The task is to find, among 9 films that contain gallium, a crystal with an ionisation energy of 5.520 eV. The tolerance is 0.100 eV. The calculations use PBE+D3 in SIESTA 5.4.2, one candidate at a time. The structures used here were not relaxed with the same method. Their relaxation had been done with PBE.

The band gap of every candidate is known from earlier calculations. It is shown below.

| candidate | crystal structure | film | band gap (eV) |
|---|---|---|---|
| AlGa4P5(100) | I-4 | 13.1 Å | 1.231 |
| GaAlP2(010) | Pmc2_1 | 20.2 Å | 1.373 |
| Na2LiGaAs2(110) | Cmce | 9.2 Å | 0.739 |
| AlGaO3(11-20) | R3c | 9.9 Å | 2.096 |
| GaIn2P3(100) | I-4m2 | 6.1 Å | 0.544 |
| GaP(110) | zinc blende | 7.8 Å | 1.294 |
| AlGaInAs3(010) | Cm | 8.3 Å | 1.333 |
| Al2Ga2InSb5(11-20) | R3m | 8.9 Å | 0.834 |
| Ga2O3(100) | C2/m | 6.1 Å | 1.989 |

Among films that contain gallium, a larger band gap mostly goes with a higher ionisation energy. Earlier results show this. We use it to choose the next candidate.

The first candidate is Na2LiGaAs2(110). Its ionisation energy comes out at 3.871 eV. This is below the target. A larger band gap should help. AlGaInAs3(010) has a band gap of 1.333 eV, and its result is 5.030 eV. Since the result is too low, the next candidate has a larger band gap. It is GaAlP2(010), whose band gap is 1.373 eV. The calculation gives 5.329 eV. The value is too low. We therefore choose a crystal with a larger band gap. That crystal is Ga2O3(100), with 1.989 eV. It gives 6.996 eV. This search did not find a suitable crystal. For the target of 5.520 eV, the wanted band gap should lie between 1.373 eV and 1.989 eV. This range follows from the results so far and from the rule used in the search. No candidate still to be tried falls in it. The closest result in four runs was 5.329 eV, found for GaAlP2(010).